# Finding the strain along [1-100] under uniaxial stress at which GaN (wurtzite) reaches a given volume per atom

Consider GaN (wurtzite). Calculations with PBEsol in VASP 6.6.1 are used to find the strain along [1-100] under uniaxial stress at which its volume per atom equals 11.43 Å³, to within 0.01 Å³. In this exercise the calculations can be carried out only at the settings -2.4, -1.2, 0, +1.2 and +2.4 %, so the answer must be chosen from among these values.

We begin at 0 % and obtain 11.36 Å³. So far the value is too low. Since stretching a crystal usually gives it more volume, the next setting should lie on the side that corrects this, and we therefore try +2.4 %, which gives 11.50 Å³. From a linear estimate through the last two runs, the target should lie near +1.2 %. The closest setting on offer is +1.2 %, which gives 11.43 Å³. The result lies within the tolerance, and the search for 11.43 Å³ is complete after three runs.